# A target mean nearest-neighbour distance among crystals of two elements

Among 10 crystals of two elements, we look for one with a mean nearest-neighbour distance of 2.9877 Å, to within 0.0300 Å. Each candidate is calculated in turn, with PBEsol in VASP 6.6.1.

The table below gives the mean atomic mass of each candidate, which is known beforehand.

```json
[
  {"candidate": "SiO2 (C2)", "mean atomic mass (u)": 20},
  {"candidate": "Pd2Si (antifluorite)", "mean atomic mass (u)": 80},
  {"candidate": "Cr2Ga (I4/mmm)", "mean atomic mass (u)": 58},
  {"candidate": "BiAs (NiAs type)", "mean atomic mass (u)": 142},
  {"candidate": "Si3C (R3m)", "mean atomic mass (u)": 24},
  {"candidate": "Ti3Ag (P6_3/mmc)", "mean atomic mass (u)": 63},
  {"candidate": "MnZn2 (P4/mmm)", "mean atomic mass (u)": 62},
  {"candidate": "ScP2 (P6/mmm)", "mean atomic mass (u)": 36},
  {"candidate": "Al2Ru (P4/mmm)", "mean atomic mass (u)": 52},
  {"candidate": "TiAl (P-3m1)", "mean atomic mass (u)": 37}
]
```

For crystals of two elements, earlier results suggest a simple rule: a higher mean atomic mass mostly means a larger mean nearest-neighbour distance. We follow it here.

The first candidate, Ti3Ag, comes out at 2.8063 Å. Too low, so we move to a higher mean atomic mass and try Pd2Si (80 u), which gives 2.4498 Å. Pd2Si does not follow the rule of thumb, as its result lies further from the target. So the mean atomic mass alone does not settle it, and we continue. Since the result is below the target, we pick BiAs, with a higher mean atomic mass of 142 u. Result: 2.9948 Å. That is within the tolerance, so the search is over.